## Screening aluminium vacancies for a target defect formation energy

Target: a defect formation energy of 1.252 eV, within 0.300 eV, among 12 aluminium vacancies. Candidates are calculated one at a time with PET-OMat-S+D3(BJ) in UPET.

The outward shift of the neighbours of each candidate is known from earlier calculations:

\begin{tabular}{lrrr}
\hline
candidate & crystal structure & defect & mean outward shift of neighbours (Å) \\
\hline
Al2GaP3 & Cm & Al vacancy (site 4 of 4), cell of 23 atoms & 0.23 \\
Al2CS & R3m & Al vacancy (3-fold site), −2\% biaxial strain in the (0001) plane, cell of 27 atoms & 0.19 \\
NaAlSi2O6 & C2/c & Al vacancy, cell of 39 atoms & 0.19 \\
AlIn3P4 & Pmm2 & Al vacancy, cell of 31 atoms & -0.29 \\
Al4Ga2As3P3 & Pm & Al vacancy (site 1 of 4), cell of 23 atoms & -0.15 \\
AlB2P3 & P3m1 & Al vacancy, cell of 23 atoms & -0.34 \\
Al2GaInO6 & R3 & Al vacancy (site 1 of 2), cell of 39 atoms & 0.20 \\
Al2GaAs3 & P3m1 & Al vacancy (site 1 of 2), +1\% biaxial strain in the (0001) plane, cell of 53 atoms & -0.30 \\
AlInCdO4 & Imma & Al vacancy, cell of 27 atoms & 0.32 \\
Al2InP3 & P3m1 & Al vacancy (site 2 of 2), cell of 23 atoms & -0.10 \\
AlGaInP3 & Cm & Al vacancy, cell of 35 atoms & -0.27 \\
LaYAl2O6 & R32 & Al vacancy, cell of 39 atoms & 0.11 \\
\hline
\end{tabular}

Among aluminium vacancies, a larger outward shift of the neighbours mostly goes with a higher defect formation energy, according to earlier results. The search uses this. First candidate: the Al vacancy in Al2CS. Its defect formation energy is 6.147 eV. A candidate with a smaller outward shift of the neighbours should bring the value down. The next one is the Al vacancy in Al2InP3, whose outward shift of the neighbours is -0.10 Å, and it gives 4.890 eV. Above target. The Al vacancy in Al2GaAs3, whose outward shift of the neighbours is smaller at -0.30 Å, gives 3.670 eV. Too high. Next is the Al vacancy in AlB2P3, with the smaller outward shift of the neighbours of -0.34 Å, giving 1.223 eV. With a target of 1.252 eV, this crystal meets the criterion, and no further crystals are needed.